Among 10 films that contain aluminium, we look for a surface energy of 1.98 J/m² within 0.07 J/m². Candidates are run one after another with SevenNet-l3i5+D3(BJ) in SevenNet. From earlier calculations, the mean nearest-neighbour distance of every candidate is already known:

```
candidate,crystal structure,film,mean nearest-neighbour distance (Å)
LiAlO2(001),P4_12_12,4.7 Å,1.7472
AlSb(110),zinc blende,13.1 Å,2.6498
AlCuNCl(11-20),P3m1,8.1 Å,1.9706
AlN(10-10),wurtzite,8.1 Å,1.8296
Al5GaN6(10-10),P31m,4.7 Å,1.8384
Al2O3(001),C2/m,5.4 Å,1.7559
ScAlO3(11-20),R3m,9.6 Å,1.8787
GaAlAs2(11-20),P3m1,8.0 Å,2.4354
Ga3AlN4(010),Cm,8.0 Å,1.8849
AlAgS2(110),I-42d,6.0 Å,2.2763
```

For films that contain aluminium, earlier results mostly pair a larger mean nearest-neighbour distance with a lower surface energy. Candidates are picked with this in mind. Starting from GaAlAs2(11-20), the calculated surface energy is 0.82 J/m². Too low. Moving to a smaller mean nearest-neighbour distance, we try AlCuNCl(11-20) (1.9706 Å) and get 1.10 J/m². The value lies below the target. Next is LiAlO2(001), whose mean nearest-neighbour distance of 1.7472 Å is smaller, and it gives 1.94 J/m². The search is therefore over: this crystal meets 1.98 J/m².